**Locating a prescribed Debye temperature among crystals of space group Cmmm**

We seek, among 14 crystals of space group Cmmm, one whose Debye temperature is 271.99 K within 20.00 K, calculating the Debye temperature of one candidate at a time with PET-OMat-S in UPET 0.3.1.

Earlier calculations give the following values of mean nearest-neighbour distance for the candidates.

<table>
<tr><th>candidate</th><th>mean nearest-neighbour distance (Å)</th></tr>
<tr><td>V8N5</td><td>2.011</td></tr>
<tr><td>In3Ni2Cu</td><td>2.641</td></tr>
<tr><td>TaRuO4</td><td>2.013</td></tr>
<tr><td>ZrMo3N4</td><td>2.167</td></tr>
<tr><td>ZrHfTi4V2Si8</td><td>2.586</td></tr>
<tr><td>V3Mn</td><td>2.463</td></tr>
<tr><td>CoCu3</td><td>2.486</td></tr>
<tr><td>CoNiPt2</td><td>2.646</td></tr>
<tr><td>GeTeO4</td><td>1.984</td></tr>
<tr><td>NbV3O8</td><td>1.965</td></tr>
<tr><td>VGeO4</td><td>1.923</td></tr>
<tr><td>Al6CuPt3Ir2</td><td>2.645</td></tr>
<tr><td>AlIn3Pd2</td><td>2.683</td></tr>
<tr><td>Mn3Co2PtGe6</td><td>2.491</td></tr>
</table>

Trend for crystals of space group Cmmm from earlier results: larger mean nearest-neighbour distance, mostly lower Debye temperature. The candidates are chosen accordingly. Starting with ZrMo3N4, the Debye temperature comes out as 433.31 K. Too high. Next candidate, larger in mean nearest-neighbour distance: CoCu3 (2.486 Å), with 380.25 K. Above the target, so the choice moves to a larger mean nearest-neighbour distance. AlIn3Pd2 (2.683 Å) gives 181.78 K. Linear estimate from the last two results: mean nearest-neighbour distance about 2.593 Å. Closest remaining candidate: ZrHfTi4V2Si8, at 2.586 Å. Result: 399.26 K. The linear estimate for the mean nearest-neighbour distance is about 2.643 Å, and of the remaining candidates In3Ni2Cu comes nearest, with 2.641 Å. It gives 282.97 K. The result matches the target 271.99 K, so this is the crystal looked for. The search stops after five runs.